## Search among crystals that contain chlorine for a target minimum direct gap

We search 10 crystals that contain chlorine for a minimum direct gap of 1.0 eV within 0.1 eV. The minimum direct gap of each candidate is calculated separately with PBE in SIESTA. Structure relaxation had been done separately with PBEsol.

The table gives the known mean atomic mass for every candidate.

```
candidate      structure  mean atomic mass (u)
Cs3Rb3IBr2Cl3       Cmm2                 87.35
CsKInAgCl6        P4/nmm                 60.74
Rb2SeI3Cl3           R3m                 81.88
Ag5I2Cl3            Immm                 89.95
GaCl2               Pnna                 46.87
Na6ICl5             Cmmm                 36.84
Rb2ScAgCl6        P4/mmm                 53.65
CsKScAgCl6        P4/nmm                 53.75
NaLiB2Cl8           Amm2                 27.93
AlCl2               Pnna                 32.63
```

For crystals that contain chlorine, earlier results link the mean atomic mass to the minimum direct gap. Those with a higher mean atomic mass mostly have a smaller minimum direct gap. The search makes use of this trend.

1. For GaCl2, the first candidate, the minimum direct gap is 3.6 eV.
2. This result is too high, so the next candidate should have a higher mean atomic mass. It is Rb2SeI3Cl3, with a mean atomic mass of 81.88 u, and gives 1.5 eV.
3. The result is above the target. A higher mean atomic mass is chosen next: Ag5I2Cl3, with 89.95 u, which gives 1.1 eV.

This crystal is the one that was sought. Its value matches the target of 1.0 eV within the tolerance.